Which pressure gives NbIrRu2O8 (Imm2) a mean nearest-neighbour distance of 1.944 Å, within 0.001 Å, is the question here, and calculations with r2SCAN in the unnamed code settle it. Runs are available at 0, 2.5, 5 and 10 GPa and at no other settings.

We begin at 0 GPa and obtain 1.969 Å. The value so far is too high. Since pressure usually brings the atoms closer together, the search moves to 5 GPa, which gives 1.957 Å. A straight line through the last two runs reaches the target at about 10.4 GPa. The nearest available setting is 10 GPa, and it gives 1.944 Å. This is within the tolerance of the target value, so the search ends.

The following table collects each run in turn, from first to last.

```
pressure (GPa)  mean nearest-neighbour distance (Å)
0                                             1.969
5                                             1.957
10                                            1.944
```